The target is a Fermi velocity of 3.753 ×10⁵ m/s, within 0.070 ×10⁵ m/s. The candidates are 8 crystals of space group I4/mmm that contain iridium. Each run uses PBEsol in VASP on one candidate.

Previous calculations provide the mean nearest-neighbour distance of all candidates. The table below lists them.

| candidate | mean nearest-neighbour distance (Å) |
|---|---|
| Al2Ir | 2.62 |
| TiIr3 | 2.71 |
| IrRe3 | 2.73 |
| RhIr3 | 2.70 |
| PdIr2 | 2.67 |
| PtRhIr2 | 2.71 |
| Cu3Ir | 2.57 |
| Cu2Ir | 2.56 |

The choice of candidates is guided by earlier results. For crystals of space group I4/mmm that contain iridium, those with a larger mean nearest-neighbour distance mostly have a higher Fermi velocity. Candidate 1 is PtRhIr2, with a Fermi velocity of 4.484 ×10⁵ m/s. The value is above the target. The next candidate should have a smaller mean nearest-neighbour distance. PdIr2 has 2.67 Å, and it gives 4.145 ×10⁵ m/s. The straight line through the last two results points to a mean nearest-neighbour distance of about 2.62 Å. The next candidate is Al2Ir, at 2.62 Å. Its value is 5.348 ×10⁵ m/s. For Al2Ir, the value went the wrong way. The mean nearest-neighbour distance alone does not decide the outcome. The search continues. Since the result exceeds the target, Cu2Ir follows, with a smaller mean nearest-neighbour distance of 2.56 Å, and yields 3.785 ×10⁵ m/s. This value is close enough to the target. No further crystal is checked.